Search among crystals with the Heusler structure that contain ruthenium for a target lattice parameter a

Among 8 crystals with the Heusler structure that contain ruthenium, one with a lattice parameter a of 5.838 Å (tolerance 0.020 Å) is sought. Candidates are calculated one by one using PET-MAD-S 1.6 in UPET 0.3.1.

The table below gives the mean atomic mass of every candidate, known in advance.

| candidate | mean atomic mass (u) |
|---|---|
| Al2RhRu | 64 |
| TiRu2Si | 70 |
| TiAlRu2 | 69 |
| AlCuRu2 | 73 |
| NbAgRu2 | 101 |
| Al2NiRu | 53 |
| LiIn2Ru | 84 |
| Al2CoRu | 53 |

Guiding rule, from earlier results for crystals with the Heusler structure that contain ruthenium: the mean atomic mass and the lattice parameter a mostly rise together, so a higher mean atomic mass points to a larger lattice parameter a.

NbAgRu2 is calculated first and gives 6.225 Å. Too high. Moving to a lower mean atomic mass, AlCuRu2 (73 u) is calculated and yields 5.923 Å. Linear estimate from the last two points: mean atomic mass about 65 u. The closest remaining candidate is Al2RhRu, at 64 u, which yields 5.966 Å. Against the rule of thumb, the result for Al2RhRu increased the distance to the target. Mean atomic mass does not account for everything, so further candidates are calculated. Since the result is above target, Al2NiRu is chosen for its lower mean atomic mass of 53 u. It gives 5.843 Å. The value agrees with 5.838 Å within tolerance, which identifies this crystal as the one being searched for.